# Looking among films that contain oxygen for a given electron affinity

Question: which of the 9 films that contain oxygen has an electron affinity of 5.864 eV, within 0.100 eV? I calculate the electron affinity with LDA in VASP, one candidate at a time. From earlier calculations I already have the band gap of each candidate:

```
candidate,crystal structure,film,band gap (eV)
ScAlCu2O4(11-20),P-3m1,7.5 Å,1.74
SrO(110),rock salt,7.2 Å,1.96
SnSiO4(010),Cmmm,12.8 Å,1.63
Ga2O3(001),C2/m,16.8 Å,1.25
ZnCd2Sn3O9(0001),–,"15 Å, Zn at the surface",1.59
Mg3ZnO4(11-20),P3m1,4.8 Å,2.32
ZrTiO4(100),I-4m2,7.7 Å,2.97
SiGeO4(001),P-42_1m,11.1 Å,1.07
LiTaO3(11-20),R3c,7.6 Å,3.05
```

I go by a trend from earlier results for films that contain oxygen: the ones with a larger band gap mostly have a smaller electron affinity.

For LiTaO3(11-20), the first candidate, the electron affinity is 4.237 eV. The result is too low. Next is Mg3ZnO4(11-20), with a band gap of 2.32 eV, which is smaller. It gives 3.292 eV. For Mg3ZnO4(11-20) the value went the wrong way despite its band gap, so the rule of thumb does not hold every time. The search continues. Since the value is too low, I pick Ga2O3(001), whose band gap is smaller at 1.25 eV. Result: 5.820 eV. This crystal meets the target of 5.864 eV, and the search is over.